Goal: the biaxial strain in the (0001) plane that brings the volume per atom of ScGaO3 (P6_3/mmc) to 11.10 Å³, within 0.02 Å³. Each run is a calculation with PBEsol in VASP 6.6.1. The setup allows runs at -1, 0, +1 and +2 %, with no settings in between or beyond these.

The run at 0 % comes out at 10.99 Å³. So far the result is too low. It is known that stretching a crystal usually gives it more volume. That points to +1 % as the next setting, and it gives 11.10 Å³. The result is within the tolerance, so no further runs are needed. The search took two runs in total.